Let's find a crystal among 11 crystals that contain barium whose formation energy is -2.8279 eV/atom, within 0.1000 eV/atom. We run GPAW 26.7.0 with LDA on one candidate at a time. Here is the mean nearest-neighbour distance for each candidate, known from earlier calculations:

<table>
<tr><th>candidate</th><th>mean nearest-neighbour distance (Å)</th></tr>
<tr><td>BaSrTaAlO6 (F-43m)</td><td>2.096</td></tr>
<tr><td>Ba2Hg (I4/mmm)</td><td>3.461</td></tr>
<tr><td>BaZnAsF (P4/nmm)</td><td>2.561</td></tr>
<tr><td>Ba2Mg4Bi3As (Cm)</td><td>2.917</td></tr>
<tr><td>Ba2ZrTiO6 (Amm2)</td><td>2.109</td></tr>
<tr><td>BaPdAs (P-6m2)</td><td>2.782</td></tr>
<tr><td>BaTiO3 (Amm2)</td><td>2.070</td></tr>
<tr><td>BaMgFeH6 (F-43m)</td><td>1.795</td></tr>
<tr><td>BaSr3Li4P4 (C2/m)</td><td>2.719</td></tr>
<tr><td>Ba2PCl (R-3m)</td><td>3.161</td></tr>
<tr><td>Ba2TaAlO6 (Fm-3m)</td><td>2.124</td></tr>
</table>

Among crystals that contain barium, earlier results show that a larger mean nearest-neighbour distance mostly comes with a higher formation energy. This guides which candidate we try next. The first candidate is BaSr3Li4P4, which gives -1.0246 eV/atom. The result exceeds the target, so a smaller mean nearest-neighbour distance is needed. BaSrTaAlO6 has 2.096 Å and gives -3.4299 eV/atom. From the last two results, a straight line says we need a mean nearest-neighbour distance of roughly 2.252 Å. Among the remaining crystals, Ba2TaAlO6 is nearest with 2.124 Å. Its result is -3.4010 eV/atom. This is below the target. The next crystal is BaZnAsF, whose mean nearest-neighbour distance of 2.561 Å is larger. It gives -1.9777 eV/atom. Let's take stock after four runs. Going by the results so far and the rule we used to steer the search, the crystal we want should have a mean nearest-neighbour distance between 2.124 Å and 2.561 Å. None of the candidates we haven't tried yet falls in that window, so the search ends here without a match. The closest we got was Ba2TaAlO6, at -3.4010 eV/atom.